This entry documents a search among 11 crystals that contain sulfur for a Young's modulus of 86.7 GPa (tolerance 1.0 GPa), evaluating candidates individually with PBE in VASP 6.6.1.

The table below lists, for each candidate, the mean nearest-neighbour distance obtained in earlier calculations.

```
candidate            mean nearest-neighbour distance (Å)
MgCd4TeS4 (I-4m2)                                 2.5780
Zn6Se5S (Cm)                                      2.4411
MgZnCd2Se2S2 (Fmm2)                               2.4735
LuS (zinc blende)                                 2.5834
ZnS2 (Pa-3)                                       2.2344
Mg3Se2S (Imm2)                                    2.5112
Hg4TeSeS2 (P3m1)                                  2.6588
MgS2 (R-3m)                                       2.2694
PdS (P4_2/mmc)                                    2.3441
Cd3Te2S (I-4m2)                                   2.7354
NaBiSeS (R3m)                                     2.9127
```

In earlier results for crystals that contain sulfur, the Young's modulus was mostly lower when the mean nearest-neighbour distance was larger. This tendency is used to select among the candidates.

Zn6Se5S is taken first. Its Young's modulus comes out as 72.7 GPa.

Too low, so the search moves to a smaller mean nearest-neighbour distance. ZnS2, with 2.2344 Å, gives 87.0 GPa.

This crystal is the one that was sought, and the search ends here.